The question addressed was at which share of Pb replaced by Ge the band gap of Si3PbC4 (P-43m) attains 1.657 eV, within 0.040 eV. It was answered by PBEsol calculations performed with GPAW. Runs are available at 0, 33.3, 66.7 and 100 % only.

The starting point was 100 %, for which 1.514 eV was found. A value below the target was obtained in the first run, which used a setting at one end of the range. The search is therefore continued on the one remaining side, with 33.3 %. The result is 1.762 eV. A straight line through the last two runs reaches the target at about 62 %. The nearest available setting, 66.7 %, was used next and gave 1.540 eV. The target of 1.657 eV is bracketed by the results for 33.3 % and 66.7 %, two neighbouring settings, yet it is not met within the tolerance by either. Of the two, 33.3 % comes closest, with 1.762 eV. If a straight line is drawn between the results, the target is reached at about 49 %.